At which biaxial strain in the (001) plane does the electronic permittivity of Al2AsP (P-4m2) reach 8.858, within 0.005? Calculations with PBE in VASP 6.6.1 answer this. The possible settings are -2.4, -1.2, 0 and +1.2 %, and no others.

At 0 %, the starting value is 8.798.

That is too low, and one run does not show which way to go, so a second run follows at −1.2 %. It gives 8.765.

A straight line through the last two runs reaches the target near +2.2 %. The nearest available setting, +1.2 %, gives 8.858.

The result is within tolerance, which ends the search after three runs.